**Identifying a crystal with a specified elastic constant C33 among crystals of three elements**

The aim is to find which of 11 crystals of three elements has an elastic constant C33 of 354.4 GPa, within 10.0 GPa. The elastic constant C33 is calculated for one candidate at a time with SevenNet-l3i5 in SevenNet. From earlier calculations, the mean nearest-neighbour distance of each candidate is known. The values are given in the following table.

| candidate | structure | mean nearest-neighbour distance (Å) |
|---|---|---|
| MnCdS2 | P-3m1 | 2.6585 |
| Al3GaSe6 | R-3 | 2.5630 |
| NbSi7C8 | P3m1 | 1.9098 |
| AlGa2P3 | P3m1 | 2.3745 |
| Ge4SeS7 | R3m | 2.4477 |
| HfNbO4 | I4_1md | 2.0459 |
| CeGa2Ir2 | I4/mmm | 2.6445 |
| Ga5InAs6 | P31m | 2.5044 |
| Al5NiPt4 | P3m1 | 2.5163 |
| Hf5CN4 | R-3m | 2.2645 |
| K2Na3F5 | R-3m | 2.4570 |

Among crystals of three elements, a larger mean nearest-neighbour distance has mostly gone together with a lower elastic constant C33 in earlier results, and the choice was made accordingly.

For the first candidate, Al5NiPt4, the result is 250.4 GPa.

Too low a value calls for a smaller mean nearest-neighbour distance. The next candidate, AlGa2P3 with 2.3745 Å, gives 150.1 GPa.

This result for AlGa2P3 does not follow the rule of thumb, as it is further from the target. Other factors besides mean nearest-neighbour distance must matter. Because the result is too low, HfNbO4 is calculated next, as its mean nearest-neighbour distance of 2.0459 Å is smaller. It gives 359.7 GPa.

This crystal is therefore the one that was looked for.